**Matching a target change in volume per atom within a set of cadmium-doped crystals**

We sought, among 11 cadmium-doped crystals, one with a change in volume per atom of 2.1 %, within 0.1 %. The change in volume per atom was calculated for one candidate at a time, using PBEsol in the unnamed plane-wave code.

The distance to the site's neighbours of each candidate, known from earlier calculations, is listed in the following table.

| candidate | crystal structure | defect | mean distance to neighbours (Å) |
|---|---|---|---|
| Al3Ru2 | I4/mmm | Cd-doped, cell of 45 atoms | 2.81 |
| Cu3PSe4 | Pmn2_1 | Cd-doped, cell of 32 atoms | 2.63 |
| PdPtSi2 | P2_1/m | Cd-doped, −3% biaxial strain in the (010) plane, cell of 32 atoms | 2.70 |
| Mg3Zn2O5 | I4/mmm | Cd-doped, cell of 50 atoms | 2.25 |
| InAgO2 | R-3m | Cd-doped, cell of 28 atoms | 2.28 |
| GaInSb2 | P3m1 | Cd-doped, cell of 36 atoms | 2.75 |
| MgMnCr4Se8 | F-43m | Cd-doped, cell of 28 atoms | 2.73 |
| Al8NiCuMo2 | P4/mmm | Cd-doped, cell of 24 atoms | 2.86 |
| BaAl2O4 | P6_322 | Cd-doped, cell of 42 atoms | 2.09 |
| TiAlCu2 | Heusler | Cd-doped, cell of 32 atoms | 2.66 |
| MoB4 | Immm | Cd-doped, cell of 25 atoms | 2.27 |

In earlier results for cadmium-doped crystals, those with a larger distance to the site's neighbours were mostly found to have a smaller change in volume per atom, and the candidates were selected accordingly.

For Cd-doped GaInSb2, the first candidate, the calculated change in volume per atom is -0.5 %.

Next, Cd-doped InAgO2 was chosen for its smaller distance to the site's neighbours of 2.28 Å, since the previous value was too low. It yields 0.3 %.

Being too low, the value calls for a smaller distance to the site's neighbours. For Cd-doped BaAl2O4, with 2.09 Å, the result is 2.5 %.

With the value above the target, we turned to Cd-doped Mg3Zn2O5, whose distance to the site's neighbours is larger at 2.25 Å, giving 1.7 %.

With the results in hand and the search rule applied, the wanted crystal is expected to have a distance to the site's neighbours between 2.09 Å and 2.25 Å. Among the candidates not yet tried, none lies in that range, and the search therefore ends here. The closest value was found for Cd-doped BaAl2O4, namely 2.5 %.